**Picking from crystals that contain oxygen by mean nearest-neighbour distance**

Target mean nearest-neighbour distance: 2.067 Å, within 0.010 Å. Candidates: 12 crystals that contain oxygen. Calculated one by one, MACE-MPA-0, MACE. Mean atomic mass for all candidates, known beforehand:

| candidate | structure | mean atomic mass (u) |
|---|---|---|
| Hf2FeCuO6 | R3 | 57.24 |
| Ba3Hf2TiO9 | P-3m1 | 64.06 |
| Ta2Sn2O7 | Fd-3m | 64.66 |
| LuYAl2O6 | R32 | 41.38 |
| NbCuAg2O4 | P-6m2 | 54.52 |
| Sr2MgB2O6 | C2/m | 28.83 |
| BiO2 | fluorite | 80.33 |
| VSnO4 | Cmmm | 38.94 |
| Ga6O | R-3m | 62.05 |
| La2HgSnO6 | P4/mmm | 69.31 |
| Ba2CeZrO6 | P4/mmm | 60.20 |
| Mg2HfSnO6 | I4/m | 44.18 |

For crystals that contain oxygen, a higher mean atomic mass mostly goes with a larger mean nearest-neighbour distance. That is from earlier results. We use it to pick the next candidate.

Started with Ta2Sn2O7. Got 2.096 Å. Too high. Next comes Ga6O, whose mean atomic mass is lower at 62.05 u. Its result is 2.113 Å. Ga6O breaks the trend. Cannot rely on mean atomic mass alone. Search goes on. Over target, so lower mean atomic mass next. Candidate Hf2FeCuO6, mean atomic mass 57.24 u. Result: 2.064 Å. This crystal is the one we wanted. Search done after three runs.